Pressure required for a given volume per atom of HgF2 (fluorite)

The task is to determine the pressure at which the volume per atom of HgF2 (fluorite) reaches 13.1 Å³, within 0.1 Å³. This is addressed by calculations with PBEsol in VASP. Only the following settings can be evaluated: 0, 2.5, 5 and 10 GPa.

The starting point is 2.5 GPa. The result there is 13.9 Å³.

With the result too high, the next setting is chosen on the side indicated by physics: pressure lowers the volume per atom. The run at 5 GPa returns 13.6 Å³.

Using a linear estimate from the last two runs, the target lies at about 9.2 GPa. The nearest available setting, 10 GPa, gives 13.1 Å³.

The result agrees with the target of 13.1 Å³ within the tolerance, so no further runs are needed.

The table below lists each run described above, in the order performed.

\begin{tabular}{lr}
\hline
pressure (GPa) & volume per atom (Å³) \\
\hline
2.5 & 13.9 \\
5 & 13.6 \\
10 & 13.1 \\
\hline
\end{tabular}